Screening crystals that contain germanium for a target mean nearest-neighbour distance

Goal: find which of 9 crystals that contain germanium has a mean nearest-neighbour distance of 2.494 Å, within 0.040 Å. The mean nearest-neighbour distance is calculated for one candidate at a time with PET-OMat-S in UPET.

For guidance, the known mean atomic mass of all candidates:

```
candidate           mean atomic mass (u)
Y2Au2GeSn (P3m1)                     127
MgGa2GeN4 (I-4)                       37
Co2MoGe (Heusler)                     72
Mg2WGeO6 (R3)                         40
CoPt3Si2Ge2 (P4mm)                   106
ZrSi3Ge2N8 (R-3m)                     31
Si3Ge2Sn (Imm2)                       58
GeSe2 (Fdd2)                          77
Ga3Ge (Cu3Au type)                    70
```

Among crystals that contain germanium, a higher mean atomic mass has mostly gone with a larger mean nearest-neighbour distance in earlier results, so that guides which candidate to try.

The search begins with MgGa2GeN4, whose mean nearest-neighbour distance is 1.938 Å.

To raise the result, the next crystal has a higher mean atomic mass: GeSe2, at 77 u. Its calculation gives 2.396 Å.

That is below the target, so the next candidate should have a higher mean atomic mass: CoPt3Si2Ge2, whose mean atomic mass is 106 u. It gives 2.478 Å.

The search ends here, with this crystal as the answer.